Screening crystals that contain indium for a given mean nearest-neighbour distance

Among 12 crystals that contain indium, the search looks for a mean nearest-neighbour distance of 2.40 Å, allowing 0.03 Å. Each candidate is calculated separately with PBEsol in SIESTA.

The candidates and their known mean atomic masses:

| candidate | structure | mean atomic mass (u) |
|---|---|---|
| Al2GaInP4 | Pm | 45.3 |
| In5As4P | R3m | 90.5 |
| Al2In3As2P3 | Cm | 64.1 |
| TaInS2 | P-6m2 | 90.0 |
| NaIn | Fd-3m | 68.9 |
| InAg3 | Cu3Au type | 109.6 |
| In3AsN2 | P3m1 | 74.6 |
| AlInP2 | Cm | 50.9 |
| GaInO3 | P6_3/mmc | 46.5 |
| In3AsN2 | I-4m2 | 74.6 |
| GaIn3As4 | P-43m | 89.2 |
| InAgAu4 | P-6m2 | 168.4 |

Earlier results for crystals that contain indium show that those with a higher mean atomic mass mostly have a larger mean nearest-neighbour distance. This guides the choice of candidates.

The search starts with Al2In3As2P3, which gives 2.45 Å.

Since the value is above the target, the search moves to a lower mean atomic mass. AlInP2, at 50.9 u, yields 2.41 Å.

This matches 2.40 Å within the tolerance. The search ends here.